This part of the report searches 13 crystals of space group Cmcm that contain oxygen for one with a band gap of 4.3 eV, within 0.2 eV, and the band gap of each candidate is calculated in turn with HSE06 in VASP. For the structures, I used geometries that had been relaxed earlier with PBEsol. The table below lists the known mean atomic mass of all the candidates.

| candidate | mean atomic mass (u) |
|---|---|
| LiH2ClO | 12 |
| CsAgO | 86 |
| TaCuO3 | 58 |
| Y3TaO7 | 51 |
| CsAuO | 115 |
| K2PbO3 | 56 |
| CdSO4 | 35 |
| PbSbClO2 | 79 |
| GdYCuO4 | 53 |
| MnSeO4 | 33 |
| NaLiO2 | 15 |
| NaH2ClO | 15 |
| CsLiO | 52 |

The choice of candidates was guided by earlier results for crystals of space group Cmcm that contain oxygen, which show that those with a higher mean atomic mass mostly have a smaller band gap.

Starting with GdYCuO4, the band gap comes out as 0.0 eV. Because the last result is too low, LiH2ClO was taken next, as its mean atomic mass of 12 u is lower, and the calculation gives 7.2 eV. From a linear estimate based on the last two results, the target lies at a mean atomic mass of about 29 u. I therefore chose MnSeO4, the nearest remaining candidate with 33 u, which gives 2.3 eV. Since the result is too low, I chose a crystal with a lower mean atomic mass next, namely NaLiO2 (15 u), and it gives 4.2 eV. This meets the target of 4.3 eV within the tolerance, so the search ends with this crystal after four runs.